Sought here is the strain along [1-100] under uniaxial stress that gives ZrWMo4N6 (P3m1) a mean nearest-neighbour distance of 2.1765 Å within 0.0008 Å. The values come from PET-MAD-S 1.6 in UPET 0.3.1. Sampling is restricted to -2.4, -1.2, 0, +1.2 and +2.4 %, with nothing in between.

First run: -1.2 %, giving 2.1685 Å.

It is known that stretching a crystal usually moves its atoms apart. With the current value too low, that points to 0 %, and the run there gives 2.1739 Å.

Since the last step fell short, the next run goes further, to +1.2 %, and gives 2.1761 Å.

This falls within the tolerance, so the search for 2.1765 Å ends with three runs.